Crystals that contain silver: screening by transverse speed of sound

The question here is which of the 15 crystals that contain silver comes to a transverse speed of sound of 1.103 km/s, to within 0.070 km/s. Calculations are done one candidate at a time, with PBEsol in VASP 6.6.1. Values of volume per atom from earlier calculations are listed for every candidate below.

| candidate | structure | volume per atom (Å³) |
|---|---|---|
| CdCuAgSiSe4 | I-4 | 23.433 |
| AlAgS2 | I-42d | 20.674 |
| ZnAg | R-3m | 15.384 |
| Sc2AlAg3O6 | C2/m | 12.649 |
| TaCo2Ag | P4/mmm | 13.096 |
| Cs2CuAgO2 | C2/m | 27.289 |
| RbAg2I3 | Cmcm | 37.157 |
| CuAg5Sn2 | Pmm2 | 17.488 |
| YAgSO | Pmm2 | 17.868 |
| AgPtW2 | Pmm2 | 15.408 |
| Cs2TiAg2Se4 | P4_2/mcm | 29.301 |
| LiAgPbN2 | P-4m2 | 14.779 |
| AgPd2Sn2 | P3m1 | 19.076 |
| YScAg2 | P4/mmm | 21.197 |
| Y3AgIr2 | P-3m1 | 20.303 |

Earlier results for crystals that contain silver show that those with a larger volume per atom mostly have a lower transverse speed of sound, and this guided the choice of candidates.

A first calculation for TaCo2Ag returns 2.894 km/s.

To bring the value down, a candidate with a larger volume per atom is needed. RbAg2I3, whose volume per atom is 37.157 Å³, gives 1.082 km/s.

This crystal is therefore the one sought, and the search ends here.